Setting the formation energy of In4Te2SeS (single layer) through the share of In replaced by Ga

Calculations with PBE, carried out in the unnamed plane-wave code, are used to find the share of In replaced by Ga at which In4Te2SeS (single layer) has a formation energy of -0.471 eV/atom, to within 0.003 eV/atom. At settings other than 0, 25, 50, 75 and 100 %, no runs could be done.

Starting at 0 %, one obtains -0.420 eV/atom. At the outermost setting the first result exceeds the target. The remaining candidates all lie on one side of it, so 25 % follows, with the result -0.427 eV/atom. The direction was correct, the step too small. Continuing to 50 % gives -0.438 eV/atom. The change was in the right direction but insufficient, so the setting is moved further to 75 %. This gives -0.441 eV/atom. Since the result moved toward the target without reaching it, the next run is made further on, at 100 %. It yields -0.472 eV/atom. The deviation from the target is now within the tolerance, and the search is concluded. Between the runs, exactly -0.471 eV/atom is reached at an interpolated setting of about 99.2 %.

The runs are summarized below in the order in which they were performed.

```
share replaced (%)  formation energy (eV/atom)
0                                       -0.420
25                                      -0.427
50                                      -0.438
75                                      -0.441
100                                     -0.472
```